### Finding a crystal with a target transverse speed of sound among crystals that contain tantalum

To find which of 9 crystals that contain tantalum has a transverse speed of sound of 3.35 km/s, within 0.05 km/s, we run MACE-MPA-0 calculations in MACE 0.3.16 on one candidate at a time. For guidance we use the mean atomic mass, which is known for all candidates:

```
candidate,structure,mean atomic mass (u)
Ta4Nb2C3,Cm,105
TaSbO5,Cc,55
TaInSi2O8,I-4m2,40
K2TaNbO6,P4/mmm,45
Ta2VSiC2,I4mm,77
Hf2TaNbC4,C2/m,85
TaHg3,Cu3Au type,196
TiTaN2,R-3m,64
Ti2TaCo8Ni,Pmm2,67
```

Earlier results show a rule for crystals that contain tantalum: if the mean atomic mass is higher, the transverse speed of sound is mostly lower. The choice follows this rule.

The calculation for Ta4Nb2C3, the first candidate, gives 2.93 km/s. The result is below the target, so we move to a lower mean atomic mass. The crystal Ta2VSiC2, at 77 u, gives 3.15 km/s. From the last two results, a linear estimate gives a mean atomic mass of about 52 u. We take TaSbO5, the nearest remaining crystal at 55 u, and get 3.28 km/s. A straight line through the last two results puts the target at a mean atomic mass of about 43 u. Of the crystals left, K2TaNbO6 (45 u) comes nearest, and it gives 4.37 km/s. The search ends here without a match. From the results so far and the search rule, the crystal we want should have a mean atomic mass between 45 u and 55 u, but none of the untried candidates falls in that range. The closest result was that of TaSbO5, at 3.28 km/s.